Matching a wanted mean nearest-neighbour distance within a set of crystals that contain silicon

The target is a mean nearest-neighbour distance of 2.8228 Å, within 0.0100 Å. There are 9 crystals that contain silicon to choose from. Each is calculated in turn with PBEsol+D3(BJ) in VASP 6.6.1. All candidates have a known mean atomic mass. The table gives these values.

```
candidate	structure	mean atomic mass (u)
MgSiN2	P-6m2	20.10
Mg3ZnSi2O8	R-3m	23.03
CdSiN2	P-6m2	42.13
SiGeSn2O8	Immm	38.84
SrAlSiH	P3m1	35.92
SiGeO4	I4_1md	27.45
SiO2	rutile	20.03
SiSnPb8	Cm	180.44
Si2PbC3	Imm2	49.90
```

For crystals that contain silicon, earlier results link the mean atomic mass and the mean nearest-neighbour distance. A higher mean atomic mass mostly means a larger mean nearest-neighbour distance. The choice of candidates follows this rule.

For CdSiN2, the first candidate, the calculated mean nearest-neighbour distance is 1.9370 Å.

Since the value is too low, we move to a higher mean atomic mass. The candidate is SiSnPb8 (180.44 u), which gives 2.8243 Å.

The value fits the target within the tolerance. The search ends after two runs.